**Transverse speed of sound as a selection criterion for crystals of space group Pmm2**

Which of 9 crystals of space group Pmm2 has a transverse speed of sound of 2.7 km/s, within 0.1 km/s? The transverse speed of sound is calculated for one candidate at a time with MACE-MPA-0 in MACE 0.3.16.

For each candidate, the volume per atom has already been calculated. The values are as follows.

```
candidate   volume per atom (Å³)
Be3CdTe3Se                24.470
FeCo2Pd3                  13.648
TaBe2SbAs4                22.260
CoNi2Cu                   11.199
AlGaIn2Sb4                32.836
NaLaSn2O6                 13.620
ZrHfNb2N4                 11.347
FeCo7                     11.043
In3As2P                   28.593
```

For crystals of space group Pmm2, earlier calculations indicate that the transverse speed of sound is mostly lower where the volume per atom is larger. The selection of candidates follows this trend. The first calculation, for NaLaSn2O6, yields 3.4 km/s. The result exceeds the target. The next candidate is therefore TaBe2SbAs4, whose volume per atom is larger at 22.260 Å³, and it yields 1.9 km/s. The value lies below the target, so FeCo2Pd3, whose volume per atom of 13.648 Å³ is smaller, is calculated next, giving 2.6 km/s. The result falls within the tolerance of the target, so this is the crystal being sought.